Among 10 films with (110) faces, we look for an ionisation energy of 5.362 eV with a tolerance of 0.090 eV. The ionisation energy of each candidate is calculated with PBEsol+D3 in SIESTA, one at a time. Earlier calculations give the mean nearest-neighbour distance of each candidate, as listed below.

\begin{tabular}{lrrr}
\hline
candidate & crystal structure & film & mean nearest-neighbour distance (Å) \\
\hline
Sn2IF3(110) & Cmcm & 8.1 Å & 2.368 \\
GaCuSe2(110) & I-42d & 7.9 Å & 2.379 \\
CdTe(110) & zinc blende & 18.4 Å & 2.774 \\
AlAs(110) & zinc blende & 10.1 Å & 2.450 \\
ZnO(110) & zinc blende & 4.8 Å & 1.899 \\
ZnF2(110) & rutile & 6.8 Å & 1.968 \\
RbI(110) & CsCl type & 12.3 Å & 3.748 \\
RbCl(110) & CsCl type & 16.5 Å & 3.334 \\
ZnS(110) & zinc blende & 9.6 Å & 2.291 \\
In2Ge2O7(110) & C2/m & 16.0 Å & 1.847 \\
\hline
\end{tabular}

For films with (110) faces, earlier results give a useful rule: when the mean nearest-neighbour distance is larger, the ionisation energy is mostly lower. The choice below follows this rule.

We start with ZnS(110), which gives 6.136 eV. Too high. Following the rule of thumb, we pick CdTe(110), with a larger mean nearest-neighbour distance of 2.774 Å. The result is 5.300 eV. The target is met by CdTe(110), with 5.300 eV.